# Search among sheets that contain niobium for a target work function

We searched 9 sheets that contain niobium for one with a work function of 5.52 eV (within 0.04 eV). Candidates were calculated one after another with rVV10 in the unnamed code.

Values of mean nearest-neighbour distance for all candidates were available from earlier calculations:

```
candidate           form  mean nearest-neighbour distance (Å)
HfTaNb2S8   single layer                                2.498
TiNbSe      single layer                                2.699
NbW2S6          2 layers                                2.444
Nb2W2MoS10      2 layers                                2.445
TaNbPdSe6       2 layers                                2.571
NbMoS4      single layer                                2.454
Ta3NbS8     single layer                                2.497
Nb3ReSe8        2 layers                                2.597
NbWTe4          2 layers                                2.778
```

For sheets that contain niobium, earlier results indicated that the work function is mostly smaller where the mean nearest-neighbour distance is larger. The choice was guided by this. The search began with TiNbSe. Its work function was 4.50 eV. Too low. The next candidate, NbMoS4, had a smaller mean nearest-neighbour distance of 2.454 Å and came out at 6.15 eV. Following a straight line through the last two points, we aimed for a mean nearest-neighbour distance of about 2.548 Å. The nearest remaining crystal, TaNbPdSe6 at 2.571 Å, gave 5.30 eV. The result fell short of the target, so we went to HfTaNb2S8, whose mean nearest-neighbour distance of 2.498 Å is smaller. It gave 5.62 eV. Between 2.498 Å and 2.571 Å was where the mean nearest-neighbour distance of the wanted crystal should have been, according to the search rule and the results collected. When the search ended, no candidate left untried had a mean nearest-neighbour distance in that range. The result nearest to it came from HfTaNb2S8, at 5.62 eV.